The task is to find, among 12 crystals of space group Imm2, a crystal whose maximum zone-centre phonon frequency without LO shift is 500.3 cm⁻¹, allowing a deviation of 20.0 cm⁻¹. We calculate the candidates one after another with SevenNet-0 in SevenNet.

Earlier calculations have already given the volume per atom of every candidate. These values are collected in the following table.

```
candidate	volume per atom (Å³)
Mg4Cd3O7	14.18
Cd2PbTe2Se	37.54
BaAl2SnO6	11.48
TaNb5N6	11.07
AlGa4As5	23.73
ZrHfCr2W2	16.91
VW3Si5	13.73
Co3Pd	12.22
FeCoNi	11.08
Mg3Te2Se	31.59
Cd3Cu4O7	12.25
ZrTiCrN3	10.42
```

To choose among the candidates, we can draw on earlier results for crystals of space group Imm2. In these, crystals with a larger volume per atom mostly have a lower maximum zone-centre phonon frequency without LO shift. For the first run we choose VW3Si5, and obtain 323.8 cm⁻¹. The result falls short of the target. Following the rule of thumb, we move to a smaller volume per atom and calculate ZrTiCrN3, whose volume per atom is 10.42 Å³. The result is 494.9 cm⁻¹. This is the crystal we were looking for, and the search ends here after two runs.